## Matching a wanted density within a set of crystals that contain oxygen

Using VASP 6.6.1 with MS-PBEl, we calculate the density of 11 crystals that contain oxygen one at a time, until one reaches 3.98 g/cm³ within 0.10 g/cm³. Each candidate comes with a known mean atomic mass, listed here.

```
candidate   structure  mean atomic mass (u)
Al2O3            R-3c                    20
Li3AlGa2O6      P-31m                    24
HfTiO4          I-4m2                    48
Ba2WMoO6        Fm-3m                    65
YAgO2        P6_3/mmc                    57
Sr2LiAuO4      P4/mmm                    55
Sr2AgAuO4        C2/m                    68
Ba2ZrTiO6        P4mm                    51
MgO2             Pa-3                    19
AlAgO2       P6_3/mmc                    42
TiSiO4          I-4m2                    23
```

Among crystals that contain oxygen, a higher mean atomic mass has mostly gone together with a higher density in earlier results. This helps us decide which candidate to try next.

1. Our starting candidate is AlAgO2. Its density turns out to be 6.18 g/cm³.
2. We are above the target, and a crystal with a lower mean atomic mass comes next: Al2O3, at 20 u. Its result is 3.91 g/cm³.

The result lies within the tolerance, which makes this the crystal sought. No further candidates need to be checked.